A survey of crystals of space group Imma for a prescribed maximum zone-centre phonon frequency without LO shift

Which of 8 crystals of space group Imma has a maximum zone-centre phonon frequency without LO shift of 1000 cm⁻¹, to within 20 cm⁻¹? To answer this, the maximum zone-centre phonon frequency without LO shift is calculated with PBEsol in the unnamed code for one candidate at a time.

For each candidate, the mean nearest-neighbour distance has been determined in earlier calculations. These values are collected below.

```
candidate,mean nearest-neighbour distance (Å)
LuYZr2O7,2.12
PtSnS4,2.41
ScZnAlO4,1.96
PtSnTe4,2.73
PtSnSe4,2.54
MgGaInO4,2.02
LaHfNO2,2.14
LiPTeO6,1.80
```

Earlier results for crystals of space group Imma show that those with a larger mean nearest-neighbour distance mostly have a lower maximum zone-centre phonon frequency without LO shift, and this guides the choice of candidates.

The search begins with PtSnS4, whose maximum zone-centre phonon frequency without LO shift is calculated to be 339 cm⁻¹. The result lies below the target. A candidate with a smaller mean nearest-neighbour distance is therefore selected, namely LiPTeO6, at 1.80 Å, and its calculation yields 1003 cm⁻¹. The result matches the target of 1000 cm⁻¹, so this crystal is the one sought.